I looked for the share of As replaced by P at which AlAs (wurtzite) has a mean nearest-neighbour distance of 2.368 Å, allowing 0.002 Å either way, and used PBEsol in VASP 6.6.1 for every run. Runs can be done at 0, 12.5, 50, 87.5 and 100 % and at no other setting.

The search began at 50 %, with a result of 2.391 Å. The result lies above the target, but one run says nothing about the direction, so I added a run at 12.5 %. That gave 2.431 Å.

A straight line through the last two runs reaches the target at about 72 %. The nearest setting available is 87.5 %, and it gave 2.372 Å. Closer, but not yet there. Going further, to 100 %, gave 2.367 Å. Since this lies within the tolerance, no further runs were needed. The search took four runs in total.

For reference, here are all of these runs in the order they were carried out.

```
share replaced (%)  mean nearest-neighbour distance (Å)
50                                                2.391
12.5                                              2.431
87.5                                              2.372
100                                               2.367
```